Using the unnamed code and r2SCAN, the volume per atom of 15 crystals that contain sulfur is calculated one candidate at a time until a value of 22.30 Å³ within 0.40 Å³ is found.

Each candidate is listed below with its known mean atomic mass.

```
candidate  structure  mean atomic mass (u)
ZnS        NiAs type                    49
Mg3ZnS4        I-42m                    33
CdS           P4/mmm                    72
FeS2            Pa-3                    40
Te2S3           R-3m                    70
Te2S3          P-3m1                    70
K3SBr          Pm-3m                    46
BaS3         P-42_1m                    58
MnS         wurtzite                    43
GeS             Pnma                    52
MgS3            Pmm2                    30
PbS2          rutile                    90
ZnS               Cm                    49
MnS             R-3m                    43
SiS3        P6_3/mmc                    31
```

For crystals that contain sulfur, earlier results indicate that the volume per atom is mostly larger where the mean atomic mass is higher. Candidates are chosen accordingly. The volume per atom of ZnS (NiAs type), taken first, comes out as 16.40 Å³. As the last value lies below the target, Te2S3 (P-3m1), with a higher mean atomic mass of 70 u, follows. It yields 26.09 Å³. From a straight line through the two most recent points, a mean atomic mass of about 62 u is expected to meet the target. Among those left, BaS3 (58 u) is nearest, and its result is 25.19 Å³. As the last value lies above the target, GeS, with a lower mean atomic mass of 52 u, follows. It yields 22.09 Å³. The target of 22.30 Å³ is met, so this is the crystal that was looked for.